Selection by effective electron mass among sheets that contain tellurium

The task is to find which of 8 sheets that contain tellurium has an effective electron mass of 0.122 mₑ, within 0.009 mₑ. The effective electron mass is calculated for one candidate at a time with LDA in CP2K. Structural relaxation was carried out separately, with PBE+D3(BJ), before the present calculations. For each candidate, the minimum direct gap is available from earlier work and is summarised here.

```
candidate             form  minimum direct gap (eV)
BiSbTe2Se         3 layers                      0.3
InBi2SbTe6    single layer                      0.9
In3TeSeS      single layer                      1.4
CuTe2Cl           2 layers                      0.6
InBi2SbTe4S2      2 layers                      0.6
BiSbTe3           3 layers                      0.3
Sb2Te3        single layer                      0.8
In6TeSe4S     single layer                      1.4
```

Previous results for sheets that contain tellurium point to a common tendency, namely that a larger minimum direct gap mostly accompanies a larger effective electron mass. This informs the choice.

First, BiSbTe2Se was calculated, giving 0.079 mₑ. The result falls short of the target. The next candidate is therefore InBi2SbTe4S2, whose minimum direct gap is larger at 0.6 eV. Its result was 0.128 mₑ. The result matches the target of 0.122 mₑ, so this is the crystal that was looked for. The search took two runs.